# Setting the biaxial strain in the (0001) plane to reach a chosen volume per atom in Ti3Mo3Si2C4 (P3m1)

We want to find the biaxial strain in the (0001) plane at which the volume per atom of Ti3Mo3Si2C4 (P3m1) reaches 11.77 Å³, within 0.01 Å³. We answer this with calculations using PBEsol in VASP. The runs are limited to -0.8, 0, +0.8 and +1.6 %.

The first run is at 0 %. It gives 11.67 Å³. The value so far is too low. We know that stretching a crystal usually gives it more volume. So the next run used +0.8 %. It gave 11.77 Å³. The target of 11.77 Å³ is met at +0.8 %, with 11.77 Å³. In total we made two runs.